Search among 14 crystals that contain tin for a maximum zone-centre phonon frequency without LO shift of 391 cm⁻¹, within 30 cm⁻¹. Each candidate is calculated separately with MACE-MPA-0, using MACE.

The following table lists the mean atomic mass of the candidates, which is known beforehand.

| candidate | mean atomic mass (u) |
|---|---|
| Zn2Sn3O5 (R-3m) | 57 |
| CsSnCl3 (cubic perovskite) | 72 |
| VMoSn2S8 (C2/m) | 53 |
| GeSn3Pb4 (P-43m) | 157 |
| SiSn (Pmma) | 73 |
| La2SnPbS6 (I4/m) | 80 |
| Ni6Sn2C (P-62m) | 67 |
| NiAg2Sn (Heusler) | 98 |
| HfRuSn2O6 (I4/m) | 61 |
| LaInRh2Sn (I4mm) | 116 |
| Si4SnC5 (Imm2) | 29 |
| Hf4Cd3SnO12 (Im-3) | 68 |
| GaSnBO4 (Pnma) | 38 |
| Ag3Pd3Sn2 (P-6m2) | 110 |

In earlier results for crystals that contain tin, the mean atomic mass and the maximum zone-centre phonon frequency without LO shift mostly move in opposite directions: a higher mean atomic mass, a lower maximum zone-centre phonon frequency without LO shift. This trend guides the search among the candidates.

1. First candidate: La2SnPbS6, with 350 cm⁻¹.
2. Since the value is below the target, we move to a lower mean atomic mass and take SiSn, whose mean atomic mass is 73 u. The result is 384 cm⁻¹.

This is the crystal that was looked for. The search took two runs.